Volume per atom of VCu3Se4 (P-43m) as a function of share of Se replaced by S

This section determines the share of Se replaced by S at which the volume per atom of VCu3Se4 (P-43m) reaches 21.1 Å³, within 0.1 Å³, using r2SCAN calculations in VASP. Runs can be carried out at 0, 25, 50, 75 and 100 %, and at no other setting.

The first run, at 50 %, gives 20.6 Å³.

The value is below the target, but one result cannot show how the setting should change. A second run at 75 % gives 20.0 Å³.

Following a straight line through the two latest results leads to about 29 %. The nearest setting, 25 %, produces 21.1 Å³.

The result therefore matches the target of 21.1 Å³ within the tolerance, and no further runs are needed.